The question was which of 13 crystals that contain hafnium has a formation energy of −2.716 eV/atom, within 0.100 eV/atom. I calculated the formation energy one candidate at a time with r2SCAN in VASP. The table below collects the mean nearest-neighbour distance of the candidates from earlier calculations.

| candidate | mean nearest-neighbour distance (Å) |
|---|---|
| Ba3HfSnO7 (I4mm) | 2.2384 |
| Hf2GeSnO8 (Cm) | 1.9175 |
| HfMo2Si6 (C222) | 2.5496 |
| HfTiSi2O8 (Immm) | 1.8327 |
| Hf2TiSnPb4O12 (I4mm) | 2.0832 |
| HfSn5N8 (I-4) | 2.0469 |
| HfTiSi2Ge2 (F222) | 2.6229 |
| ZrHfS4 (I-4m2) | 2.5224 |
| HfNbW2Mo4 (P4/mmm) | 2.7682 |
| Cs2HfPCl (P-6m2) | 3.0699 |
| Hf3Pt4 (I4/mmm) | 2.7274 |
| HfSnPb2O6 (P4mm) | 2.1429 |
| Hf2Ti3CN4 (R-3m) | 2.1797 |

The guide here was a trend from earlier results for crystals that contain hafnium, in which a larger mean nearest-neighbour distance mostly comes with a higher formation energy.

The first candidate was HfSn5N8, and its formation energy came out as −0.128 eV/atom. To bring the value down, I chose HfTiSi2O8, with a smaller mean nearest-neighbour distance of 1.8327 Å, and it gave −3.143 eV/atom. A linear estimate from the last two results gives a mean nearest-neighbour distance of about 1.8630 Å. The nearest candidate still left was Hf2GeSnO8 (1.9175 Å), which gave −2.765 eV/atom. That matches the target of −2.716 eV/atom, so the search among the crystals ended here after three runs.